We seek the shear strain between [001] and [010] that brings the minimum direct gap of MgZn2S3 (Cc) to 2.296 eV. The tolerance is 0.008 eV. Calculations use PBEsol in CP2K 2026.2. Before these calculations, all structures had been relaxed with LDA. Calculations are available only at 0, +1.8, +3.6 and +5.4 %.

The first run, at 0 %, gives 2.457 eV. The search began at an end of the available settings. That result exceeds the target. The next candidate is +1.8 %, on the only side left. It yields 2.416 eV. The change was in the right direction but too small. We go further, to +5.4 %, and obtain 2.294 eV. This value is close enough to 2.296 eV. The search is complete after three runs.